Share of Zr replaced by Hf as a route to a target lattice parameter a in ZrTiH2 (Pm)

At which share of Zr replaced by Hf does the lattice parameter a of ZrTiH2 (Pm) reach 5.6797 Å, within 0.0050 Å? Calculations with vdW-DF-cx in SIESTA answer this. Runs could be performed at 0, 33.3, 66.7 and 100 % and at no other settings.

A first calculation at 33.3 % gives 5.6652 Å. Since the value is too low and a single run gives no direction, a second one follows at 100 %, yielding 5.6127 Å. By a linear estimate from the last two runs, the target lies at about 15 %. At 0 %, the nearest setting available, the value is 5.6908 Å. In the end, none of the available settings is suitable. The target of 5.6797 Å sits between the results of 0 % and 33.3 %, neither of which is close enough. The best available is 0 %, at 5.6908 Å, while linear interpolation points to about 14 %.

In the table that follows, the runs discussed above are given in chronological order.

| share replaced (%) | a (Å) |
|---|---|
| 33.3 | 5.6652 |
| 100 | 5.6127 |
| 0 | 5.6908 |